Target: lattice parameter a of NaLiICl (R3m) equal to 4.10 Å, within 0.01 Å. The pressure needed is found from PBE calculations in Quantum ESPRESSO. Calculations can be carried out at 0, 0.5, 1 and 2 GPa and at no other settings.

The search begins at 0 GPa, which gives 4.16 Å. Result so far: too high. It is known that pressure usually shortens the lattice parameters. Accordingly, 0.5 GPa was run next and gave 4.13 Å. The linear estimate is about 1.00 GPa. Nearest setting: 1 GPa. Result: 4.10 Å. This is within the tolerance, and the search ends.